Which of 9 crystals of the CsCl type that contain copper has a Fermi velocity of 9.06 ×10⁵ m/s, within 0.20 ×10⁵ m/s? We calculated the Fermi velocity one candidate at a time with r2SCAN in VASP. The geometries used here come from earlier relaxations with PBE. The candidates and their known mean atomic mass are as follows.

```
candidate  mean atomic mass (u)
TiCu                       55.7
AlCu                       45.3
CuRh                       83.2
ZnCu                       64.5
EuCu                      107.8
CuPt                      129.3
GdCu                      110.4
YCu                        76.2
CuPd                       85.0
```

Since crystals of the CsCl type that contain copper with a higher mean atomic mass have mostly shown a lower Fermi velocity in earlier results, the candidates are chosen with this in mind.

We started with TiCu, which gives 3.76 ×10⁵ m/s. As this falls short of the target, we moved to AlCu, a crystal with a lower mean atomic mass (45.3 u), which gives 9.15 ×10⁵ m/s. This lies within the tolerance around the target of 9.06 ×10⁵ m/s, so this crystal is the one sought, found after two runs.